# Pressure as a control on the lattice parameter a of CoNi2Si6 (Immm)

We ask at which pressure the lattice parameter a of CoNi2Si6 (Immm) reaches 3.7123 Å, within 0.0030 Å, and answer this with r2SCAN calculations in VASP. It should be kept in mind that the calculations were restricted to 0, 2.5, 5 and 10 GPa.

We begin at 0 GPa, where the calculation yields 3.7750 Å.

The current value is too high, and the physics offers a clear guide here: pressure usually shortens the lattice parameters. Following this, the search turns to 2.5 GPa, where the value is 3.7581 Å.

From a linear estimate based on the last two runs, the target should lie near 9.3 GPa. A run at the nearest available setting, 10 GPa, gives 3.7131 Å.

This meets the target of 3.7123 Å within the tolerance, which concludes the search after three runs.

The runs discussed so far are gathered below, arranged in the sequence in which they were performed.

| pressure (GPa) | a (Å) |
|---|---|
| 0 | 3.7750 |
| 2.5 | 3.7581 |
| 10 | 3.7131 |